# Selecting from crystals that contain selenium by minimum direct gap

Exercise: which of 9 crystals that contain selenium has a minimum direct gap of 0.8 eV, within 0.1 eV? The minimum direct gap is calculated one candidate at a time with r2SCAN+D4 in the unnamed plane-wave code. From earlier calculations, the candidates have the following mean nearest-neighbour distance:

| candidate | structure | mean nearest-neighbour distance (Å) |
|---|---|---|
| Zn5SeS4 | R3m | 2.3333 |
| In6Te2Se3S | Cm | 2.6439 |
| Ga4TeSe2S | P3m1 | 2.4523 |
| InSe | R3m | 2.6460 |
| Ga2AgAsSe2 | I-4m2 | 2.4679 |
| Zn3Cd2SeS4 | I-4m2 | 2.4078 |
| InSe | Pnnm | 2.6439 |
| Cd5HgTe4Se2 | P3m1 | 2.7457 |
| GaInSeS | P3m1 | 2.4934 |

Earlier results for crystals that contain selenium show that those with a larger mean nearest-neighbour distance mostly have a smaller minimum direct gap. This guides the choice of the next candidate. We begin with InSe (Pnnm) and obtain 1.6 eV. The value exceeds the target, so the choice moves to a larger mean nearest-neighbour distance. Cd5HgTe4Se2 (2.7457 Å) gives 0.4 eV. The result falls short of the target. We therefore choose InSe (R3m), whose mean nearest-neighbour distance is smaller (2.6460 Å), and obtain 0.8 eV. The condition is satisfied, and the search is complete after three runs.